Work function of TiTaCN (R3m) as a function of thickness of a film with (11-20) faces

This section describes a search for the thickness of a film with (11-20) faces that brings the work function of TiTaCN (R3m) to 3.853 eV, within 0.010 eV. All runs use PBE in CP2K. The geometries were taken from an earlier relaxation carried out with PBEsol. Calculations are available only at the following settings: 4.6, 6.1, 7.7 and 9.2 Å.

The first run, at 4.6 Å, gives 3.880 eV. At the extreme setting used first, the computed value is too high. The remaining settings lie on a single side, and 6.1 Å is taken next. It gives 3.850 eV. This result is within the tolerance, and the search ends after two runs.